The question is at which biaxial strain in the (0001) plane the electronic permittivity of ScInN2 (R-3m) reaches 9.00, within 0.02. Calculations with PBEsol in VASP answer it. No runs can be made at settings other than -1.6, -0.8, 0, +0.8 and +1.6 %.

A first run at 0 % gives 9.09. This value is too high. One run does not show which way to go. A second run is therefore made at +1.6 %. It gives 9.31.

The last two results define a straight line. It meets the target near -0.65 %. The next run is at -0.8 %, the nearest available setting, and gives 9.01. The condition is fulfilled. No further runs are needed.